# Biaxial strain in the (0001) plane as a means to set the mean nearest-neighbour distance of GaIn3S6 (R3)

This search seeks the biaxial strain in the (0001) plane at which the mean nearest-neighbour distance of GaIn3S6 (R3) equals 2.48 Å within 0.01 Å, computed with MACE-MPA-0 in MACE. The accessible settings are restricted to -3, -1.5, 0, +1.5 and +3 %.

At 0 %, the result is 2.51 Å. The value is too high. Since stretching a crystal usually moves its atoms apart, the next setting is -3 %, which gives 2.48 Å. This is within tolerance of the target, and no further runs are needed.